We search 11 crystals that contain aluminium for one with a longitudinal speed of sound of 5.08 km/s to within 0.20 km/s, running SevenNet-0 calculations in SevenNet one candidate at a time.

Earlier calculations give the volume per atom of each candidate, listed below.

| candidate | structure | volume per atom (Å³) |
|---|---|---|
| NbAlO4 | Pbcn | 10.388 |
| ScAlO3 | R32 | 10.304 |
| AlB4As4N | R3m | 13.354 |
| AlB2BiO6 | C2 | 14.732 |
| Li5Al4 | P-3m1 | 16.092 |
| AlAuTe2 | R3m | 31.275 |
| AlGaIn3P5 | Imm2 | 24.020 |
| YAlO3 | P3m1 | 12.846 |
| LaLuAl2O6 | P4/mmm | 10.495 |
| VAl2Mo5 | P-4m2 | 15.181 |
| Lu2ScAlO6 | R3 | 11.694 |

Earlier results for crystals that contain aluminium show that those with a larger volume per atom mostly have a lower longitudinal speed of sound. We use this to guide the choice.

First up is LaLuAl2O6. Its longitudinal speed of sound is 6.84 km/s. We need to come down, so we try a larger volume per atom: VAl2Mo5 at 15.181 Å³, which gives 6.36 km/s. With the result above the target, the next choice is Li5Al4, which has a larger volume per atom of 16.092 Å³. Its result is 6.07 km/s. That is too high, so the next candidate should have a larger volume per atom: AlGaIn3P5, with 24.020 Å³. It gives 5.00 km/s. That is a hit: AlGaIn3P5 gives 5.00 km/s, close enough to 5.08 km/s, found after four runs.